# Finding the biaxial strain in the (0001) plane that gives AlGa2InS6 (R3) the wanted minimum direct gap

What we want is the biaxial strain in the (0001) plane at which AlGa2InS6 (R3) has a minimum direct gap of 1.15 eV, give or take 0.01 eV. To find it, we run PBEsol calculations in VASP. Our options for the calculation are -1.2, 0, +1.2 and +2.4 %. Any answer has to be one of these.

We start at 0 % and get 1.11 eV. That's too low, and from one run we can't tell which way to move, so the next run is at −1.2 %. It gives 1.15 eV. Here the result is inside the tolerance, and the search is done after two runs.